Goal: find the share of Rb replaced by K at which the lattice parameter b of RbTaO3 (C2/m) reaches 8.567 Å, within 0.003 Å. Calculations with SevenNet-l3i5 in SevenNet answer this. Calculations are available at 0, 25, 50, 75 and 100 % and at no other settings.

Run one is at 0 % and gives 8.596 Å. The first run used an extreme setting and gave a value that is too high, so only settings on one side remain. Next is 25 %, which gives 8.567 Å. This is within the tolerance, so the search ends.